**Mean nearest-neighbour distance of Ti2GePbO6 (I4mm) as a function of biaxial strain in the (001) plane**

This section searches for the biaxial strain in the (001) plane that gives Ti2GePbO6 (I4mm) a mean nearest-neighbour distance of 1.950 Å, with a tolerance of 0.001 Å. All runs use PBE, as implemented in VASP. Calculations are available only at -3, -2, -1 and 0 %.

We start at -2 %, which gives 1.947 Å.

So far the value is too low. The next setting, -1 %, is chosen on the side indicated by the fact that stretching a crystal usually moves its atoms apart, and it gives 1.950 Å.

With this result inside the tolerance, the search is complete after two runs.